**Selecting from crystals that contain gallium by formation energy**

Find which of 14 crystals that contain gallium has a formation energy within 0.030 eV/atom of -0.925 eV/atom. Each candidate is calculated in turn, using PBE+D3(BJ) in CP2K. We begin with the volume per atom of each candidate, known from earlier calculations.

| candidate | volume per atom (Å³) |
|---|---|
| GaIn4Sb3As2 (Cm) | 31.4 |
| GaInBiP (R3m) | 28.8 |
| GaSb (zinc blende) | 29.1 |
| GaTlSeS (P3m1) | 26.2 |
| AlGa4In3Sb8 (Cm) | 31.5 |
| GaSb (Pa-3) | 26.5 |
| Ga5As3P2 (Imm2) | 22.0 |
| GaIn2Sb2As (P3m1) | 31.2 |
| Ga4SbAs2P (I-42m) | 23.7 |
| Al2GaInO6 (R3) | 9.9 |
| Al3Ga2InN6 (Cm) | 11.7 |
| AlGaIn2Sb4 (I-4) | 32.0 |
| Ga3InAs2P2 (Amm2) | 23.0 |
| Ga4As3P (I-42m) | 22.4 |

Earlier results suggest that, for crystals that contain gallium, a larger volume per atom usually comes with a higher formation energy, so we choose accordingly.

We begin with GaIn4Sb3As2, which gives -0.111 eV/atom. The result is too high, so a crystal with a smaller volume per atom comes next: Ga5As3P2, with a volume per atom of 22.0 Å³. It gives -0.361 eV/atom. Too high. We therefore take Al3Ga2InN6, whose volume per atom is smaller (11.7 Å³), and obtain -0.912 eV/atom. The result agrees with the target of -0.925 eV/atom within the tolerance, so this is the crystal sought.